The question was at which strain along [100] under uniaxial stress the band gap of SiGeO4 (Cmmm) reaches 3.02 eV, within 0.01 eV. It was answered by calculations with revPBE+D3(BJ) in Quantum ESPRESSO 7.5. Runs can only be carried out at the following settings: -1.6, -0.8, 0, +0.8 and +1.6 %.

The search was started at 0 %, where 3.10 eV was obtained. Too high a value was obtained, and one run does not show which way to go. A second run at +1.6 % gave 3.02 eV. The target of 3.02 eV is met within the tolerance, so no further runs were needed.